### Candidates among films that contain silicon for a chosen work function

Among 10 films that contain silicon, one with a work function of 4.70 eV (tolerance 0.04 eV) is sought. The work function is calculated candidate by candidate using PBE in VASP. Each candidate's mean nearest-neighbour distance is already known from earlier work and is given in the table below.

<table>
<tr><th>candidate</th><th>crystal structure</th><th>film</th><th>mean nearest-neighbour distance (Å)</th></tr>
<tr><td>Si4SnC(11-20)</td><td>–</td><td>7 Å, Sn at the surface</td><td>2.16</td></tr>
<tr><td>TiTa2Si4Ge2(001)</td><td>C222</td><td>13.4 Å</td><td>2.59</td></tr>
<tr><td>ZrTa2Si6(001)</td><td>C222</td><td>13.4 Å</td><td>2.60</td></tr>
<tr><td>CoSi2(111)</td><td>fluorite</td><td>12.4 Å</td><td>2.30</td></tr>
<tr><td>TiVSi4(110)</td><td>F222</td><td>8.1 Å</td><td>2.47</td></tr>
<tr><td>PdPtSi2(100)</td><td>Pmn2_1</td><td>5.3 Å</td><td>2.40</td></tr>
<tr><td>NiPdSi2(100)</td><td>Pmn2_1</td><td>10.2 Å</td><td>2.32</td></tr>
<tr><td>HfIrSi2(100)</td><td>Pmn2_1</td><td>8.1 Å</td><td>2.50</td></tr>
<tr><td>NiRuSi4(101)</td><td>P4/mmm</td><td>6.4 Å</td><td>2.33</td></tr>
<tr><td>CoNiSi2(001)</td><td>P2_1</td><td>13.4 Å</td><td>2.32</td></tr>
</table>

The choice is guided by earlier results for films that contain silicon: in these, the work function is mostly smaller where the mean nearest-neighbour distance is larger.

The first calculation, for TiTa2Si4Ge2(001), gives a work function of 4.20 eV.

Too low, so PdPtSi2(100) is chosen next for its smaller mean nearest-neighbour distance of 2.40 Å. Its result is 4.69 eV.

With this result the crystal sought has been found, and the search ends.